The question was at which thickness of a film with (10-10) faces the mean nearest-neighbour distance of ZnO (wurtzite) reached 1.924 Å, within 0.003 Å. We answered it with PBEsol calculations in the unnamed code. The answer had to come from runs at 5.6, 8.4, 11.2 and 14 Å. Those were the only settings allowed.

The search began at 8.4 Å, which gave 1.898 Å.

The result fell short. We needed a second point, so we ran at 5.6 Å. The value was 1.871 Å.

The result moved away from the target. A run at 11.2 Å, on the other side, gave 1.915 Å.

The direction was right and the step too short. So we tried 14 Å, further on. The value was 1.926 Å.

That fell within the tolerance. No further run was needed.